# Screening crystals that contain molybdenum for a target Fermi velocity

Task: find which of 11 crystals that contain molybdenum has a Fermi velocity of 6.970 ×10⁵ m/s, within 0.100 ×10⁵ m/s. The Fermi velocity is calculated for one candidate at a time, with PBEsol in CP2K. The table lists the mean nearest-neighbour distance for each candidate, from earlier calculations.

```
candidate	structure	mean nearest-neighbour distance (Å)
ZrMoN2	R-3m	2.212
TaMo	Cmmm	2.736
WMoN2	P3m1	1.981
WMo2	CdI2 type	2.717
AgPtMo2	Pmm2	2.715
GaMo3	Cmmm	2.681
TaMoSiC	R3m	2.264
WMo	R-3m	2.706
TiMoH	Amm2	1.918
TaMoSi2	R-3m	2.505
IrMo3	P-6m2	2.728
```

In earlier results for crystals that contain molybdenum, mean nearest-neighbour distance and Fermi velocity mostly rise together. A larger mean nearest-neighbour distance points to a higher Fermi velocity. The next candidate is picked on that basis.

The first run is on WMoN2. It gives 3.712 ×10⁵ m/s. Too low. Next is a crystal with a larger mean nearest-neighbour distance: GaMo3, at 2.681 Å. It gives 5.480 ×10⁵ m/s. Too low. We choose TaMo, with a larger mean nearest-neighbour distance of 2.736 Å. It gives 7.037 ×10⁵ m/s. The target was 6.970 ×10⁵ m/s. This crystal meets it, so the search stops.